## Finding the right pressure for a chosen volume per atom in Si5Ge3Sn2 (R3m)

At which pressure does the volume per atom of Si5Ge3Sn2 (R3m) reach 23.026 Å³, give or take 0.030 Å³? Calculations with PET-OMAD-S in UPET can answer that. Only 0, 0.5, 1 and 2 GPa are available as settings for the runs.

We start at 2 GPa and get 22.565 Å³.
With the current value too low, we can use a simple physical fact. Pressure lowers the volume per atom. Following this, the search moves to 1 GPa and obtains 22.877 Å³.
Drawing a straight line through the last two results puts the target near 0.52 GPa. We take 0.5 GPa, the closest setting on offer, and get 23.042 Å³.
This meets the target of 23.026 Å³ within the tolerance, so no further runs are needed. In all, the search took three runs.